**Lead-doped crystals: selection by substitution energy**

Which of 8 lead-doped crystals has a substitution energy of 0.71 eV within 0.09 eV? Candidates calculated in turn with r2SCAN+rVV10 using the unnamed plane-wave code.

Candidates with their change in volume per atom, as calculated before:

| candidate | crystal structure | defect | change in volume (%) |
|---|---|---|---|
| SrCuAs | P6_3/mmc | Pb-doped, cell of 24 atoms | 4.812 |
| SbI3 | R-3 | Pb-doped, −0.5% biaxial strain in the (0001) plane, cell of 32 atoms | 0.048 |
| In4Te3 | R-3m | Pb-doped, cell of 28 atoms | 1.291 |
| AlRu | CsCl type | Pb-doped, cell of 32 atoms | 2.537 |
| Zn2GeSnAs4 | I-4 | Pb-doped, cell of 40 atoms | 0.500 |
| Cd2Sn2Sb3P | C2 | Pb-doped, cell of 32 atoms | 0.731 |
| Ti2Al2Cu2PtIr | P-4m2 | Pb-doped, cell of 32 atoms | 2.129 |
| As2Te3 | C2/m | Pb-doped, cell of 30 atoms | 1.506 |

Earlier results for lead-doped crystals show that a larger change in volume per atom mostly goes with a higher substitution energy. This guides the choice of candidates here.

Run 1, Pb-doped AlRu: substitution energy 2.15 eV.

Above target, so smaller change in volume per atom next: Pb-doped Zn2GeSnAs4, change in volume per atom 0.500 %, gives 0.65 eV.

This is the crystal sought. Search closed.